The goal was to identify which of 10 crystals of space group P2 has a minimum optical phonon frequency of 79.40 cm⁻¹ to within 2.00 cm⁻¹. For this purpose, the minimum optical phonon frequency was calculated with PET-OMat-S in UPET, one candidate after another.

The table below lists the bulk modulus of each candidate, as known from earlier calculations.

```
candidate	bulk modulus (GPa)
Cd6TeSe3S2	48
MgCdW2O8	124
TaNbWSi6	191
GaCuW2O8	150
MgHgW2O8	116
MgZnMo2O8	126
MgZnTe2O8	123
ZrTiVSi6	142
MgZnW2O8	136
Fe2WMoO8	130
```

The choice of candidates was guided by earlier results for crystals of space group P2, in which a higher bulk modulus mostly goes together with a higher minimum optical phonon frequency. For the first candidate, Fe2WMoO8, we obtain a minimum optical phonon frequency of 104.12 cm⁻¹. The value exceeds the target, and we therefore selected MgHgW2O8, whose bulk modulus of 116 GPa is lower. Its calculation gives 78.71 cm⁻¹. This candidate is accordingly the crystal in question, which brought the search to an end.